# Rhenium-doped crystals that contain silicon screened for a target change in volume per atom

The task is to find, among 8 rhenium-doped crystals that contain silicon, one whose change in volume per atom equals 1.5 % within 0.1 %. Calculations with r2SCAN in VASP are done one candidate at a time.

Each candidate's distance to the site's neighbours is available from earlier calculations. These values appear in the table that follows.

```
candidate  crystal structure                      defect  mean distance to neighbours (Å)
MoSi2                 P6_222  Re-doped, cell of 27 atoms                            2.614
Si                   diamond  Re-doped, cell of 32 atoms                            2.368
WMoSi3Ge                P4mm  Re-doped, cell of 24 atoms                            2.627
CrSi2                 P6_222  Re-doped, cell of 27 atoms                            2.554
WMo2Si6                 C222  Re-doped, cell of 36 atoms                            2.616
W2MoSi6                 C222  Re-doped, cell of 36 atoms                            2.617
CoSi2               fluorite  Re-doped, cell of 24 atoms                            2.296
PtSi                    Pnma  Re-doped, cell of 32 atoms                            2.651
```

The choice is guided by a trend. For rhenium-doped crystals that contain silicon, those with a larger distance to the site's neighbours mostly show a smaller change in volume per atom.

First, Re-doped Si is calculated. Its change in volume per atom is 0.3 %. This is too low. The next candidate should have a smaller distance to the site's neighbours. We take Re-doped CoSi2, with a distance to the site's neighbours of 2.296 Å. It gives 1.5 %. The search is complete after two runs. This is the crystal sought.